**Search among crystals of space group Pmm2 that contain nitrogen for a target formation energy**

This memo sets out a search among 9 crystals of space group Pmm2 that contain nitrogen for a formation energy of -0.23 eV/atom within 0.03 eV/atom, calculating one candidate at a time with PBE in VASP 6.6.1.

The table below lists the volume per atom of every candidate, as obtained in earlier calculations.

| candidate | volume per atom (Å³) |
|---|---|
| B4Sb3N | 15.1 |
| YScAl2N4 | 10.9 |
| GaInAsN | 19.4 |
| Al3Ga3As5N | 21.3 |
| TaMoN2 | 10.6 |
| YInB2N4 | 11.4 |
| TaWN2 | 10.6 |
| AlInAsN | 18.8 |
| TaCrN2 | 9.6 |

For crystals of space group Pmm2 that contain nitrogen, previous results indicate that the formation energy is mostly higher where the volume per atom is larger. The choice of the next candidate follows this trend.

Starting with TaWN2, the formation energy comes out at -0.62 eV/atom. Next comes B4Sb3N, chosen for its larger volume per atom of 15.1 Å³ because the last result was too low, and it yields 0.54 eV/atom. From the last two results, a linear estimate puts the target at a volume per atom of roughly 12.1 Å³. Among those left, YInB2N4 is nearest with 11.4 Å³. It yielded -0.25 eV/atom. The result lies within tolerance of the target of -0.23 eV/atom, so the search closes with this crystal.